Density of NiCu2Ag (P2_1/m) as a function of biaxial strain in the (010) plane

Target: a density of 9.83 g/cm³ for NiCu2Ag (P2_1/m), to within 0.01 g/cm³. Variable: biaxial strain in the (010) plane. Calculations: PBEsol, VASP 6.6.1. Calculations are available only at -3, -2, -1 and 0 %.

Starting at 0 %, the value obtained is 9.73 g/cm³. The result is too low. The next setting, -2 %, was taken on the side indicated by the fact that stretching a crystal usually lowers its density. It gave 9.91 g/cm³.

A straight line through the last two results puts the target near -1.1 %. At -1 %, the nearest setting available, the value is 9.82 g/cm³. At -1 %, with 9.82 g/cm³, the target of 9.83 g/cm³ is met after three runs.